### Worked example: finding the pressure at which MoSi2 (I4/mmm) reaches a chosen lattice parameter a

Here is a search problem. For MoSi2 (I4/mmm), at which pressure does the lattice parameter a come to 3.13 Å within 0.01 Å? The runs use revTPSS in VASP. Keep in mind that results can be obtained for 0, 3, 6 and 12 GPa only, so those are the settings we can check.

The first run, at 0 GPa, gives 3.19 Å.
The current value is too high, and pressure usually shortens the lattice parameters. Both together point to 6 GPa as the next setting. Running it gives 3.16 Å.
Using a linear estimate through the last two points gives about 12.0 GPa. The nearest setting is 12 GPa, and there the value is 3.13 Å.
The result falls within the tolerance, so the search is finished after three runs.